# Finding the share of Mg replaced by Cd that gives Mg3ZnO4 (Pmmm) a chosen lattice parameter a

We want to know at which share of Mg replaced by Cd the lattice parameter a of Mg3ZnO4 (Pmmm) reaches 3.238 Å, within 0.010 Å. We answer this with r2SCAN calculations in the unnamed plane-wave code. Runs are available at 0, 33.3, 66.7 and 100 % and at no other settings.

We begin at 33.3 % and obtain 3.068 Å.

That is below the target. To learn which way to go we need a second point, and at 100 % the result is 3.233 Å. With this result inside the tolerance, we stop after two runs.